For W3Se2S4 (single layer), we want to find the biaxial strain in its plane at which the minimum direct gap comes to 2.420 eV, within 0.020 eV. We answer this with calculations using HSE06@PBE in GPAW 26.7.0. The atomic positions and cell shapes come from an earlier relaxation with r2SCAN. It helps to know from the start that runs are possible only at -1.2, 0, +1.2 and +2.4 % and at no setting in between.

As a starting point we choose 0 %, and the calculation gives 2.290 eV. So far the value is too low. To learn which way to move, we need a second point, and we take it at +1.2 %. The result is 2.123 eV. The last two runs define a straight line, and that line reaches the target near −0.9 %. The closest setting on offer is −1.2 %. It gives 2.409 eV. We have reached 2.420 eV within the tolerance, and the search ends here.

Here is a summary of each run in this example, in the same order as they were carried out.

```json
[
  {"strain (%)": 0, "minimum direct gap (eV)": 2.290},
  {"strain (%)": 1.2, "minimum direct gap (eV)": 2.123},
  {"strain (%)": -1.2, "minimum direct gap (eV)": 2.409}
]
```